To see at which pressure Ca2ScNbO6 (P4/mmm) attains a minimum direct gap of 1.360 eV, within 0.004 eV, we run a sequence of calculations with PBEsol in Quantum ESPRESSO. We should keep in mind that runs can only be made at the following settings: 0, 1.5, 3 and 4.5 GPa.

We begin at 0 GPa and obtain 1.416 eV.
With the first run at one end of the range and its value too high, there is only one direction left to search. 1.5 GPa comes next and yields 1.388 eV.
A linear estimate from the last two runs puts the target at roughly 3.0 GPa. The nearest setting is 3 GPa, which gives 1.361 eV.
This result is within the tolerance, so the search is finished.